Which of 13 crystals that contain aluminium has a maximum zone-centre phonon frequency without LO shift of 946.5 cm⁻¹, within 20.0 cm⁻¹? We calculate the maximum zone-centre phonon frequency without LO shift with PBE in VASP, one candidate at a time.

Earlier calculations give the volume per atom for every candidate, as shown in the following table.

```
candidate  structure  volume per atom (Å³)
Al4SbP3         Amm2                  23.0
AlGaBiSb         R3m                  31.7
BaSrAl8         Cmmm                  23.1
AlInBiAs         R3m                  31.3
AlInO3           R3c                  10.5
AlGa2As3       I-4m2                  23.7
Al6Co           Immm                  14.9
Al2Si      CdI2 type                  15.7
LaYAl2O6       I-42m                  10.7
VAlC2           P3m1                  11.4
Al3Ni2         P-3m1                  13.9
AlInPt5       P4/mmm                  16.7
TaAlB4          Pmmm                   8.9
```

We can narrow the search with a trend seen in earlier results for crystals that contain aluminium: those with a larger volume per atom mostly have a lower maximum zone-centre phonon frequency without LO shift.

The search starts with Al3Ni2, which gives 367.2 cm⁻¹. The value falls short of the target, so we go to a smaller volume per atom. For AlInO3 (volume per atom 10.5 Å³), the result is 656.1 cm⁻¹. Too low. The next choice is TaAlB4, with a smaller volume per atom of 8.9 Å³, and it yields 958.3 cm⁻¹. The search ends here, as this crystal matches what we were looking for.